### Matching a wanted density of states near the Fermi level within crystals that contain vanadium

The task is to find a density of states near the Fermi level of 0.461 states/eV per atom, within 0.010 states/eV per atom, among 10 crystals that contain vanadium. Candidates are calculated one at a time using RPBE in Quantum ESPRESSO. Structures used here come from earlier relaxations with PBE. The mean atomic masses of the candidates, known in advance, are:

```
candidate          mean atomic mass (u)
VN (wurtzite)                      32.5
TiVO4 (Imm2)                       27.1
Zr2VCo3Si3 (Amm2)                  54.9
VNiPd (Imm2)                       72.0
VN (P6_3/mmc)                      32.5
VWCO (R3m)                         65.7
Nb4VC2N3 (P-6m2)                   48.9
VWCN (R3m)                         65.2
VWAsC (R3m)                        80.4
VWPC (R3m)                         69.4
```

In earlier results for crystals that contain vanadium, the mean atomic mass and the density of states near the Fermi level mostly rose together, with a higher mean atomic mass matching a higher density of states near the Fermi level. This informs which candidate comes next. First, Zr2VCo3Si3: the result is 0.773 states/eV per atom. The result exceeds the target. We move to a lower mean atomic mass and take TiVO4 (27.1 u), which yields 0.460 states/eV per atom. The result is close enough to 0.461 states/eV per atom, and this crystal completes the search.